The task is to find the biaxial strain in its plane at which the ionisation energy of Sc2TeSe2 (single layer) reaches 5.795 eV, within 0.010 eV. We answer this with PBEsol calculations in the unnamed code. The available settings are 0, +1.2, +2.4 and +3.6 %. Nothing in between can be computed.

Our starting point is 0 %, with a result of 5.623 eV. The first run used the setting at one end of the range, and its result was too low. That leaves only the settings on one side, so the next run uses +1.2 %, which gives 5.715 eV. A linear estimate from the last two runs points to about +2.2 %. We take +2.4 %, the closest available setting, and get 5.793 eV. This value is close enough to the target, and we stop after three runs.